Question: at which share of K replaced by Rb does the lattice parameter c of K3Ta3B2O12 (P-62m) reach 3.9258 Å, within 0.0010 Å? Calculations with PBEsol in GPAW are used to find out. Runs can be done only at 0, 33.3, 66.7 and 100 %.

First run at 33.3 %: 3.9172 Å.

With the value below target, the next run goes to 100 % to see the trend. It gives 3.9333 Å.

On a linear estimate the target lies at about 69 %. The closest setting that can be run is 66.7 %: 3.9253 Å.

Target reached, and the search ends after three runs.